The task is to find which of 13 crystals that contain cadmium has a band gap of 1.87 eV, within 0.10 eV. The band gap is calculated for one candidate at a time with evGW0@r2SCAN in VASP 6.6.1. The crystal structures had been relaxed with r2SCAN before these calculations.

The mean atomic mass of each candidate is already known and is listed below.

| candidate | structure | mean atomic mass (u) |
|---|---|---|
| GaInCdO4 | R3m | 51.56 |
| CdTiO3 | R3c | 41.65 |
| Zn3CdTe2Se2 | P3m1 | 90.21 |
| CdAg2SnS4 | Ama2 | 71.89 |
| ZnCd3S4 | P3m1 | 66.36 |
| Zn2CdSeS2 | P3m1 | 64.38 |
| CdP2 | Pna2_1 | 58.12 |
| ZnCd5Te6 | P31m | 116.09 |
| ZnCd3Te4 | P3m1 | 114.13 |
| CdSe | zinc blende | 95.69 |
| BeCd3Se4 | P-43m | 82.77 |
| CdCN2 | R-3m | 38.11 |
| BeCdSe2 | P-4m2 | 69.84 |

Earlier results show that band gaps of crystals that contain cadmium mostly fall as their mean atomic masses rise. The choice of candidates follows this. GaInCdO4 is calculated first and gives 2.03 eV. Too high. Moving to a higher mean atomic mass, the next run is CdP2 (mean atomic mass 58.12 u), with a result of 2.20 eV. CdP2 moved the result away from the target. The mean atomic mass is evidently an incomplete guide, and the search continues. Since the value is above the target, ZnCd3S4 is chosen next for its higher mean atomic mass of 66.36 u. It yields 2.44 eV. Contrary to expectation, ZnCd3S4 lies further from the target. Factors other than the mean atomic mass evidently matter, and the search goes on. Since the value is above the target, BeCd3Se4 is chosen next for its higher mean atomic mass of 82.77 u. It yields 2.21 eV. A linear estimate from the last two results gives a mean atomic mass of roughly 107.03 u. The closest remaining candidate is ZnCd3Te4 (114.13 u), with a result of 1.80 eV. The result matches the target, which identifies this crystal as the one sought and ends the search.